We have 10 crystals that contain carbon and want the one whose formation energy is 0.706 eV/atom, within 0.060 eV/atom. Each candidate gets its own r2SCAN+rVV10 calculation in the unnamed plane-wave code, one after another.

The earlier calculations give us the volume per atom of every candidate, as the table shows:

```
candidate   structure  volume per atom (Å³)
Te2C             Pnma                  34.0
Sn2CS2         I4/mmm                  18.1
Se2C             Cmce                  28.3
HfSi6C7           R3m                  11.0
Te3H8C16   P2_12_12_1                  13.4
MgH6C2         P2_1/c                   8.4
Sc2PC2         I4/mmm                  12.6
Sc2BC2         I4/mmm                  11.8
Nb4CrCN4          R3m                  10.5
SnC            P6_3mc                  16.0
```

For crystals that contain carbon, earlier results show that the volume per atom and the formation energy mostly rise together, with a larger volume per atom going along with a higher formation energy, and that guides the search.

Beginning with Sc2PC2, we get a formation energy of -0.610 eV/atom.

Since that is too low, Te2C, with a larger volume per atom of 34.0 Å³, is next. Result: 1.138 eV/atom.

Following a straight line through the last two results lands at a volume per atom near 28.7 Å³. Se2C, at 28.3 Å³, is the nearest remaining match, and it gives 0.676 eV/atom.

So this is the crystal we were looking for.